Which of 14 crystals of space group P4/mbm has a formation energy of -1.9519 eV/atom, within 0.1000 eV/atom? The formation energy is calculated with PBE in SIESTA 5.4.2, one candidate at a time. Previously calculated volume per atom per candidate:

```
candidate	volume per atom (Å³)
CsGeI3	44.02
SrSnO3	14.06
CsSnI3	49.28
Sr2RuSnO6	13.21
K2HCl	25.79
RbTlF4	19.66
Li2HCl	14.24
Sr2ZrRuO6	13.32
SrHfO3	13.98
Na2HCl	19.00
SrRuO3	12.50
La2Pd2Bi	26.06
RbBF4	12.33
SrZrO3	14.20
```

Guide for the search: among crystals of space group P4/mbm, the volume per atom and the formation energy have mostly risen together in earlier results, a larger volume per atom going with a higher formation energy.

Run 1: CsGeI3, with a formation energy of -1.0995 eV/atom. The value is too high, so the next pick has a smaller volume per atom. La2Pd2Bi, with 26.06 Å³, gives -0.9091 eV/atom. The result for La2Pd2Bi runs counter to the rule and away from the target, which shows the volume per atom is not all that matters. The search goes on. Going to a smaller volume per atom because the value is too high: SrRuO3, volume per atom 12.50 Å³, result -1.9085 eV/atom. This crystal meets the target of -1.9519 eV/atom. Search ended after three runs.